## Matching a target shear modulus across crystals that contain tungsten

Which of 12 crystals that contain tungsten has a shear modulus of 215.48 GPa, within 4.00 GPa? We calculate the shear modulus one candidate at a time with r2SCAN in the unnamed code. The table below lists the formation energy of each candidate from earlier calculations.

```
candidate         formation energy (eV/atom)
Al10WMo (P312)                       −0.2256
W2SiB (P-6m2)                        −0.0055
Nb2W2C3 (I4/mmm)                     −0.2345
MgWN2 (P6_3/mmc)                     −1.0751
PtRuW2 (Pmm2)                        −0.0901
TiW2 (CdI2 type)                     −0.0656
TiWC2 (Pmm2)                         −0.1784
TaWMo2 (Heusler)                     −0.1401
VWC (Pmn2_1)                         −0.3871
Nb3Al2WC2 (P3m1)                     −0.4824
WN (WC type)                         −0.1556
TaWMoAs3 (P3m1)                      −0.2494
```

Earlier results for crystals that contain tungsten suggest a rule of thumb. If the formation energy is higher, the shear modulus is mostly lower, and this steers the search.

We begin with TaWMo2 and obtain a shear modulus of 119.91 GPa. Too low, so we pick MgWN2, with a lower formation energy of −1.0751 eV/atom, and get 214.21 GPa. That makes this crystal the one we want, and we stop here.